### A target maximum atomic spin moment among crystals that contain molybdenum

This section searches 11 crystals that contain molybdenum for a maximum atomic spin moment of 0.92 μB, with a tolerance of 0.10 μB. Each candidate is calculated in turn with PBEsol using SIESTA. The crystal structures used in these calculations had previously been relaxed with PBE.

The density of states near the Fermi level of the candidates, as obtained in earlier calculations, is summarised in the following table.

\begin{tabular}{lr}
\hline
candidate & DOS within 0.2 eV of the Fermi level (states/eV per atom) \\
\hline
TaCo6Mo (P4/mmm) & 1.0 \\
NbCo6Mo (P4/mmm) & 1.0 \\
Cr2MoN3 (Immm) & 0.4 \\
Ta2CoMo (Heusler) & 0.7 \\
CrMoSiGe (P2\_1) & 0.7 \\
Co2Mo (cubic Laves) & 1.6 \\
TaV2MoO6 (R3) & 0.4 \\
MnMoB2 (I4\_1md) & 0.5 \\
Ca2FeMoBi4 (P-4m2) & 0.7 \\
CoRu2Mo (P-6m2) & 1.1 \\
Ti2Cr2MoN5 (R3m) & 0.4 \\
\hline
\end{tabular}

Within crystals that contain molybdenum, earlier results link a higher density of states near the Fermi level to a smaller value of maximum atomic spin moment in most cases. The candidates are chosen accordingly. Starting with Ti2Cr2MoN5, the maximum atomic spin moment is found to be 2.31 μB. Too high a value calls for a higher density of states near the Fermi level, so TaCo6Mo (1.0 states/eV per atom) follows. It gives 0.01 μB. The result lies below the target. The search therefore moves to Ta2CoMo, whose density of states near the Fermi level is lower at 0.7 states/eV per atom, and obtains 0.92 μB. With this result the search for a crystal matching 0.92 μB is complete.